### Which biaxial strain in the (0001) plane gives SiC (wurtzite) the density we want?

I want the density of SiC (wurtzite) to come to 3.099 g/cm³, within 0.007 g/cm³, and I search for the biaxial strain in the (0001) plane that achieves this with PBE+D3(BJ) calculations in SIESTA. Runs are available at -0.8, 0, +0.8 and +1.6 % and at no other setting.

My first run, at 0 %, gives 3.190 g/cm³. The current result is too high. I use the fact that stretching a crystal usually lowers its density to choose the side, and run +1.6 %. The result is 3.099 g/cm³. That is close enough to 3.099 g/cm³, and the search ends.